Ga3AlAs4 (Amm2): finding the pressure that gives the wanted minimum direct gap

For Ga3AlAs4 (Amm2), which pressure gives a minimum direct gap of 1.04 eV? A result within 0.03 eV counts. We find out with PBE in GPAW. Keep the available settings in mind. They are 0, 2, 4, 6 and 8 GPa, and nothing in between.

At 8 GPa, the first run gives 1.13 eV.

Since the first setting was at the end of the list and gave a value that is too high, the remaining settings all lie on one side. We take 4 GPa. The result is 0.82 eV.

A straight line through the last two points meets the target at roughly 6.8 GPa. So we try 6 GPa next. The result is 0.98 eV.

The settings 6 GPa and 8 GPa are neighbours, and the target of 1.04 eV lies between their results. Neither result is within the tolerance, though. The closest is 6 GPa, with 0.98 eV. A straight line between the two results reaches the target at about 6.8 GPa.